# Maximum zone-centre phonon frequency without LO shift of ZnSnO3 (R32) as a function of pressure

ZnSnO3 (R32): vary pressure until the maximum zone-centre phonon frequency without LO shift is 653 cm⁻¹ (tolerance 2 cm⁻¹). Calculated with PBEsol using VASP 6.6.1. Runs are available only at 0, 2.5, 5 and 7.5 GPa.

The first calculation, at 0 GPa, gives 642 cm⁻¹. Result of the first run is below the target. That run already sat at the limit of the range, so the search can only move one way. 2.5 GPa gives 654 cm⁻¹. This is within the tolerance around the target of 653 cm⁻¹, so the search ends here after two runs.